Finding a crystal with the wanted minimum direct gap among crystals that contain niobium

Among 13 crystals that contain niobium, we look for one with a minimum direct gap of 3.141 eV, to within 0.100 eV. Each candidate is calculated in turn, with rSCAN in GPAW 26.7.0. For the structures, we relied on a prior relaxation with PBEsol.

Each candidate's mean atomic mass is known in advance, and the table lists it.

| candidate | mean atomic mass (u) |
|---|---|
| TaNbN2 (Pc) | 75 |
| LaNbO4 (P-4m2) | 49 |
| TaNbO5 (I4mm) | 51 |
| YNbO4 (P-4m2) | 41 |
| LuNbO4 (P-4m2) | 55 |
| CsNbF6 (R-3) | 42 |
| NbAlO4 (P-4m2) | 31 |
| Sr2NbGaO6 (Fm-3m) | 43 |
| LiNbO3 (R-3c) | 30 |
| Li2TaNbO6 (Amm2) | 38 |
| ScNbO4 (P-4m2) | 34 |
| LiNbO3 (C2/m) | 30 |
| NaLiNb2O6 (R3) | 31 |

We can use a trend from earlier results. For crystals that contain niobium, the minimum direct gap is mostly smaller where the mean atomic mass is higher.

First up is TaNbN2, with a minimum direct gap of 1.108 eV.

That is too low, so next we take a crystal with a lower mean atomic mass: LuNbO4, whose mean atomic mass is 55 u. It gives 2.309 eV.

A linear estimate from the last two results points to a mean atomic mass of roughly 41 u. The closest remaining candidate is YNbO4, at 41 u, which gives 2.524 eV.

Below the target, so we choose ScNbO4, whose mean atomic mass of 34 u is lower, and obtain 2.597 eV.

Since the result is below the target, we pick LiNbO3 (R-3c), with a lower mean atomic mass of 30 u. Result: 3.086 eV.

So this is the crystal we wanted, and the search ends here.